A search through crystals that contain germanium for a specific density

Out of 12 crystals that contain germanium, the goal is one with a density of 4.26 g/cm³, within 0.10 g/cm³. Candidates are calculated one after another with PBEsol in VASP 6.6.1. The table below gives the known mean atomic mass of each candidate.

```
candidate             mean atomic mass (u)
Ge2Sn (antifluorite)                 87.99
InGeCl5 (P4/mmm)                     52.10
Si3Ge5 (P1)                          55.93
PdGe3 (Cu3Au type)                   81.08
InGeCl5 (P1)                         52.10
Tl2GeSe4 (P4/mmm)                   113.90
Ca2GeSb2 (P-3m1)                     79.26
LaGe (Cmcm)                         105.77
Ti3GeC2 (P6_3/mmc)                   40.04
GeSb2Te4 (P1)                       118.08
GeSnH6 (P4/mmm)                      24.67
Ge31Sn (I-43m)                       74.07
```

Looking at earlier results for crystals that contain germanium, the ones with a higher mean atomic mass mostly show a higher density, so the mean atomic mass serves as a guide in the choice.

For InGeCl5 (P4/mmm), the first one tried, the density is 4.10 g/cm³. We are below the target, so I chose Si3Ge5, which has a higher mean atomic mass (55.93 u). The calculation gives 4.30 g/cm³. So this crystal is the one, found after two runs.